**Density of states near the Fermi level among crystals that contain tungsten**

Among 10 crystals that contain tungsten, which has a density of states near the Fermi level of 0.53 states/eV per atom, within 0.02 states/eV per atom? We calculate the density of states near the Fermi level for one candidate after another with PBEsol in VASP 6.6.1.

From earlier calculations, the candidates have the following mean nearest-neighbour distance:

| candidate | structure | mean nearest-neighbour distance (Å) |
|---|---|---|
| Ga2W2BC | Amm2 | 2.27 |
| WSnS5 | I4mm | 2.31 |
| TiCuIrW | P4mm | 2.58 |
| TaWN2 | P4/mmm | 2.16 |
| Ti2Al5W | Pmm2 | 2.70 |
| Re7W | Pmmm | 2.73 |
| HfW | CsCl type | 2.85 |
| NiPd2WSi2 | P3m1 | 2.52 |
| W2MoSi3Ge3 | I4mm | 2.61 |
| WS2 | rutile | 2.35 |

The choice is guided by a trend seen in earlier results for crystals that contain tungsten: a larger mean nearest-neighbour distance mostly comes with a higher density of states near the Fermi level.

The first run concerns Ga2W2BC and gives 0.45 states/eV per atom.

The result is below target, so a larger mean nearest-neighbour distance is called for. WSnS5 has 2.31 Å and comes out at 0.39 states/eV per atom.

This departs from the rule of thumb, since the result for WSnS5 moved away from the target. The mean nearest-neighbour distance is not all that counts. The search continues. To bring the value up, we go to a larger mean nearest-neighbour distance. The candidate WS2, at 2.35 Å, gives 0.52 states/eV per atom.

This crystal is the one sought, and the search ends.